We search for the pressure that brings the volume per atom of ZrO2 (P2_1/c) to 11.14 Å³. The tolerance is 0.06 Å³. All runs use PET-MAD-S 1.6+D3(BJ) in UPET 0.3.1. We can run at 0, 4, 8, 12 and 16 GPa. No other settings are possible.

First run: at 0 GPa, the value is 11.68 Å³.
The value so far is too high. We know that pressure lowers the volume per atom. This points to 4 GPa as the next setting. It gives 11.32 Å³.
The last change was in the right direction. It was too small, so 8 GPa comes next. It yields 11.03 Å³.
The search ends without a match. Settings 4 GPa and 8 GPa are neighbours, and 11.14 Å³ falls between their results. Neither lies within the tolerance. Closest is 8 GPa, which gives 11.03 Å³. Interpolating between the two results gives about 6.5 GPa.